The task is to find a formation energy of -0.6648 eV/atom, within 0.0700 eV/atom, among 13 crystals of space group R-3m. Candidates are calculated one at a time using rev-vdW-DF2 in CP2K.

The following table gives the known mean atomic mass for all candidates.

| candidate | mean atomic mass (u) |
|---|---|
| Hf4NbN5 | 88 |
| Ti4NbN5 | 35 |
| YAlN2 | 36 |
| Zr2Nb2CN3 | 53 |
| Sc2Te2Se | 85 |
| CsSr4 | 97 |
| SnSb2Te4 | 125 |
| Sn2SeS | 87 |
| Pb8Te4SeS3 | 146 |
| Al2Cu5Pt | 71 |
| Hf2V2WC5 | 70 |
| Zr4NbN5 | 53 |
| GeSb2Te4 | 118 |

For crystals of space group R-3m, earlier results link a higher mean atomic mass to a higher formation energy in most cases. Candidates are picked with this in mind.

The calculation for SnSb2Te4, the first candidate, yields a formation energy of -0.1802 eV/atom. The result exceeds the target. We move to a lower mean atomic mass and take CsSr4 (97 u), which yields 0.0615 eV/atom. Against the rule of thumb, CsSr4 took the value further from the target. The mean atomic mass alone does not decide the outcome, and we go on. Since the value is above the target, we turn to Hf2V2WC5, with a lower mean atomic mass of 70 u. It returns -0.6550 eV/atom. This is within the tolerance, so this crystal is the one sought.